# Target minimum direct gap search in crystals of space group R32

Which of 8 crystals of space group R32 has a minimum direct gap of 3.782 eV, within 0.070 eV? The minimum direct gap is calculated with HSE06 in VASP 6.6.1, one candidate at a time. Prior to these calculations, PBE was used to relax the structures.

Each candidate's mean atomic mass is known in advance and listed below.

| candidate | mean atomic mass (u) |
|---|---|
| BaZrAl2O6 | 38 |
| LaScAl2O6 | 33 |
| GeO2 | 35 |
| ScAlO3 | 24 |
| SrZrAl2O6 | 33 |
| CeIn2PbO6 | 67 |
| CaZrAl2O6 | 28 |
| LaAl2BO6 | 30 |

Guiding the choice is a trend from earlier results for crystals of space group R32: those with a higher mean atomic mass mostly have a smaller minimum direct gap. A first calculation, for ScAlO3, returns 6.389 eV. With the value too high, GeO2 is tried next for its higher mean atomic mass of 35 u. Result: 5.056 eV. Above target, so the search moves to a higher mean atomic mass: BaZrAl2O6 at 38 u gives 4.546 eV. That is too high, so a crystal with a higher mean atomic mass is next: CeIn2PbO6, whose mean atomic mass is 67 u. It gives 1.659 eV. Search closed without a match. Based on the results so far and the rule guiding the search, the wanted crystal should have a mean atomic mass between 38 u and 67 u, but no untried candidate falls in that range. The closest result was that of BaZrAl2O6, at 4.546 eV.